Screening films that contain germanium by work function

The question here is which of 13 films that contain germanium has a work function of 3.1 eV, within 0.1 eV. We calculate the work function one candidate at a time, with PBEsol in GPAW. For reference, the candidates and their mean nearest-neighbour distances from earlier calculations are:

| candidate | crystal structure | film | mean nearest-neighbour distance (Å) |
|---|---|---|---|
| AuGe2(311) | fluorite | 5.6 Å | 2.57 |
| GeSnSb2(11-20) | R3m | 7.3 Å | 2.71 |
| CoNiSi3Ge(11-20) | R3m | 3.8 Å | 2.30 |
| YAuGe(11-20) | P6_3mc | 6.6 Å | 2.75 |
| NiGe(001) | Pnma | 8.6 Å | 2.33 |
| Ca2AgGe(010) | Amm2 | 7.7 Å | 2.81 |
| CdCuGe(010) | Ima2 | 6.3 Å | 2.56 |
| GeO2(001) | I4_1/amd | 11.4 Å | 1.89 |
| LaRhGe3(100) | I4mm | 8.8 Å | 2.57 |
| YAlGe(010) | Cmcm | 5.2 Å | 2.85 |
| Zr2TaGe2(100) | P4/mbm | 3.5 Å | 2.74 |
| Ba3Ge2(100) | P4_32_12 | 6.2 Å | 3.02 |
| Fe3Ge(111) | Cu3Au type | 8.3 Å | 2.50 |

Previous results for films that contain germanium show work function mostly decreasing as mean nearest-neighbour distance increases, so the candidates are chosen with that in mind.

First up is YAuGe(11-20). The calculation gives a work function of 4.2 eV.

That is too high, so we move to a crystal with a larger mean nearest-neighbour distance: Ba3Ge2(100), at 3.02 Å. It gives 2.4 eV.

From the last two results, a linear estimate gives a mean nearest-neighbour distance of about 2.92 Å. YAlGe(010), at 2.85 Å, is the closest remaining candidate, and the calculation gives 3.0 eV.

That matches 3.1 eV within the tolerance, so this crystal is the one, found after three runs.